The question is which of 13 crystals of space group Fm-3m has a band gap of 4.068 eV, to within 0.100 eV. We answer it with PBEsol calculations in GPAW, one candidate at a time.

Earlier calculations provide the formation energy for every candidate, as the following table shows.

\begin{tabular}{lr}
\hline
candidate & formation energy (eV/atom) \\
\hline
Ba2IrBiO6 & -1.7761 \\
K2ReCl6 & -1.3393 \\
MnW3 & 0.1208 \\
ZrHfSn2O6 & -2.4031 \\
Cs2SnBr6 & -1.4300 \\
La2HfCuS6 & -1.3559 \\
Sr2VInO6 & -2.4677 \\
Rb2SnI6 & -1.0865 \\
Ba2NaReO6 & -2.3660 \\
Ca6ZrO8 & -3.1407 \\
Ba2TaBiO6 & -2.5694 \\
Cs2MnAgF6 & -2.3014 \\
Li2MgZnH6 & -0.0690 \\
\hline
\end{tabular}

In earlier results for crystals of space group Fm-3m, the band gap is mostly smaller where the formation energy is higher. This guides which candidate we examine next. The first candidate, Li2MgZnH6, gives 0.524 eV. Since the result is too low, the next candidate has a lower formation energy. For Ca6ZrO8 (-3.1407 eV/atom), we obtain 4.018 eV. This crystal is the one sought, and the search ends.